## Which of the crystals of two elements has the wanted maximum zone-centre phonon frequency without LO shift

The task is to find, among 14 crystals of two elements, one whose maximum zone-centre phonon frequency without LO shift is 111.9 cm⁻¹ within 10.0 cm⁻¹. The maximum zone-centre phonon frequency without LO shift comes from PBE+D2 calculations in Quantum ESPRESSO 7.5, run for one candidate at a time.

Earlier calculations already provide the mean nearest-neighbour distance of all candidates:

| candidate | mean nearest-neighbour distance (Å) |
|---|---|
| GaP (wurtzite) | 2.343 |
| MgCl2 (R-3m) | 2.513 |
| Mg4N (Pm-3m) | 2.339 |
| MgO (rock salt) | 2.101 |
| ScAl3 (Cu3Au type) | 2.898 |
| Rb2Te (antifluorite) | 3.656 |
| AlNi (CsCl type) | 2.480 |
| NiGe (CsCl type) | 2.545 |
| AlN (wurtzite) | 1.898 |
| ZrN (rock salt) | 2.295 |
| Si5Ge3 (P-43m) | 2.361 |
| Li2Se (antifluorite) | 2.594 |
| AlN (rock salt) | 2.024 |
| Rb2S (antifluorite) | 3.329 |

For crystals of two elements, earlier results link a larger mean nearest-neighbour distance to a lower maximum zone-centre phonon frequency without LO shift in most cases. This is used to pick the next candidate. The search begins with NiGe, which gives 147.0 cm⁻¹. To bring the value down, the next candidate has a larger mean nearest-neighbour distance: Li2Se (2.594 Å). The result is 371.1 cm⁻¹. This run on Li2Se did not follow the expected trend, so the mean nearest-neighbour distance is not the only thing that counts. The search continues. To bring the value down, the next candidate has a larger mean nearest-neighbour distance: Rb2Te (3.656 Å). The result is 106.4 cm⁻¹. That result is within the tolerance of the target, so this is the crystal the search was after.